Finding the biaxial strain in the (001) plane that gives Ni7Au (P4/mmm) the wanted volume per atom

Using VASP 6.6.1 with PBE, I searched for the biaxial strain in the (001) plane at which the volume per atom of Ni7Au (P4/mmm) comes to 11.537 Å³, within 0.020 Å³. Calculations were possible at -4.5, -3, -1.5 and 0 %, and at no other settings.

Run 1 at 0 % comes out at 11.808 Å³. Stretching a crystal usually gives it more volume. Given that the value is too high, -3 % is the sensible next setting, and it gives 11.542 Å³. Good enough. The search ends here, after two runs in total.